The lattice parameter c of TaMo (Cmmm) is to be brought to 4.5173 Å, within 0.0040 Å, by choosing the share of Mo replaced by Fe. EAM calculations in LAMMPS are used. Calculations are available only at 0, 6.25, 12.5 and 25 %.

The first run is made at 25 %. The result is 4.4869 Å. A result that is too low at an extreme setting leaves settings on one side only. The search therefore continued with 6.25 %. This run gave 4.5399 Å. The last two runs define a straight line. It meets the target at about 14.2 %. The next run is at 12.5 %, the nearest setting. The result is 4.5181 Å. This is close enough to the target. The search took three runs in all.